# How the share of In replaced by Ga was adjusted to set the lattice parameter c of AlIn3P4 (Amm2)

We searched for the share of In replaced by Ga at which AlIn3P4 (Amm2) had a lattice parameter c of 11.125 Å, allowing a deviation of 0.030 Å. All runs used PBEsol in Quantum ESPRESSO 7.5. We could only run calculations at 0, 33.3, 66.7 and 100 %, so we limited the search to these settings.

We started at 0 % and got 11.536 Å. We had started at one end of the range, and the result there was already too high. Because no setting lay further out on that side, the search could only continue in the other direction. The next run used 66.7 % and returned 11.136 Å. The value lay within the tolerance, and the search was complete after two runs.